We go through 10 crystals of two elements one at a time, computing the minimum direct gap with G0W0@LDA in ABINIT, until one lands within 0.200 eV of 1.294 eV. We take structures that were relaxed beforehand with rev-vdW-DF2, not with the method of these calculations.

We already have the mean atomic mass of each candidate, listed here:

```
candidate	structure	mean atomic mass (u)
BN	wurtzite	12.41
PbTe	rock salt	167.40
MoTe2	P6_3/mmc	117.05
GeS	R3m	52.34
GeO	Pmn2_1	44.31
ZrSe2	CdI2 type	83.06
BN	P-6m2	12.41
BN	P6_3/mmc	12.41
GeTe	rock salt	100.11
SnSe2	CdI2 type	92.22
```

Earlier results for crystals of two elements show that those with a higher mean atomic mass mostly have a smaller minimum direct gap. This guides the choice of candidates.

We begin the search at ZrSe2, which yields 1.530 eV. We need a lower value and turn to SnSe2, with a higher mean atomic mass of 92.22 u. It returns 1.239 eV. This crystal is the one the search looks for, so it stops here.